Using the unnamed code with r2SCAN, candidates from 10 point defects in crystals that contain titanium are calculated one by one until the gap between filled and empty levels matches 1.998 eV within 0.100 eV.

The table below lists the change in volume per atom of every candidate, taken from earlier calculations.

| candidate | crystal structure | defect | change in volume (%) |
|---|---|---|---|
| MgTiNi2Sb2 | I-42d | 12.5% Te | 0.270 |
| Ti2FeCuO6 | R3 | Ga-doped, cell of 40 atoms | -0.520 |
| PbTiO3 | P4mm | Si-doped, cell of 40 atoms | 0.923 |
| Sr2TiO4 | I4/mmm | 2.78% Se | 2.412 |
| ZrHfTi2O8 | Cmm2 | 12.5% V | -0.310 |
| TiAl2O5 | Cmcm | S-doped, cell of 48 atoms | 4.584 |
| Zr3TiO8 | P-43m | Hf-doped, cell of 48 atoms | 0.699 |
| CaTiGeO5 | C2/c | Pb-doped, cell of 32 atoms | 3.503 |
| HfTi3O8 | Immm | Sn-doped, cell of 36 atoms | 1.325 |
| SrTi2PbO6 | Pmm2 | Sn-doped, cell of 40 atoms | 0.841 |

The choice is guided by earlier results for point defects in crystals that contain titanium, where a larger gap between filled and empty levels is mostly found together with a larger change in volume per atom.

Starting with MgTiNi2Sb2 with 12.5% Te, the result is 0.000 eV.

With the value below the target, Sr2TiO4 with 2.78% Se is chosen for its larger change in volume per atom of 2.412 %. It yields 2.054 eV.

Since the result lies within the tolerance, the search is over and this crystal is the one sought.